At which biaxial strain in the (100) plane does the mean nearest-neighbour distance of RbBSe3 (P2_1/c) reach 2.3357 Å, within 0.0005 Å? Calculations with PET-OMAD-S in UPET answer this. Runs can only be done at -0.8, 0, +0.8 and +1.6 %. Nothing in between is available.

A first run at 0 % gives a value of 2.3387 Å. The value so far is too high. Since stretching a crystal usually moves its atoms apart, the next run moves to -0.8 %, which gives 2.3354 Å. That is close enough to the target of 2.3357 Å, so the search stops here after two runs. Linear interpolation between the runs places an exact 2.3357 Å near -0.727 %.